We want the share of Hf replaced by Ta at which ZrHfS4 (P-3m1) has a density of 5.201 g/cm³, to within 0.020 g/cm³. To find it we run PBE+D3(BJ) in VASP 6.6.1 at several settings. Runs are possible only at 0, 25, 50, 75 and 100 %.

Our first setting is 75 %. It gives 5.416 g/cm³. Too high, but one point says nothing about the direction. A second run at 50 % gives 5.304 g/cm³. Fitting a straight line to the last two runs gives an estimate of about 27 %. We take 25 %, as close as we can get, and obtain 5.195 g/cm³. This is within the tolerance, and the search is complete after three runs.